Screening of crystals that contain phosphorus for a target band gap

The task was to find which of 11 crystals that contain phosphorus has a band gap of 0.870 eV, within 0.060 eV. The band gap was calculated for one candidate at a time with r2SCAN+D3(BJ) in GPAW. Structural relaxation had been done separately, with r2SCAN.

The candidates and their known mean atomic mass were as follows.

```
candidate          mean atomic mass (u)
K3P (Fm-3m)                        37.1
SiGe5P8 (Pm)                       45.6
Ga2AsP (R3m)                       61.3
Ga2AsP (P-4m2)                     61.3
Ga4Sb2AsP (Pm)                     78.5
AlIn5As4P2 (Pmm2)                  80.2
AlGa2In3P6 (Cm)                    58.1
InP (zinc blende)                  72.9
AlGaIn3As3P2 (Cm)                  72.8
In6SbAs4P (P3m1)                   95.1
B3AsP2 (Cm)                        28.2
```

The candidates were ordered using a trend found in earlier results for crystals that contain phosphorus: those with a higher mean atomic mass mostly had a smaller band gap. Run one was done for In6SbAs4P and gave 0.000 eV. The value was below the target. AlGaIn3As3P2 followed, with a lower mean atomic mass of 72.8 u, and yielded 0.874 eV. The result met the target of 0.870 eV within the tolerance, so this was the crystal being sought.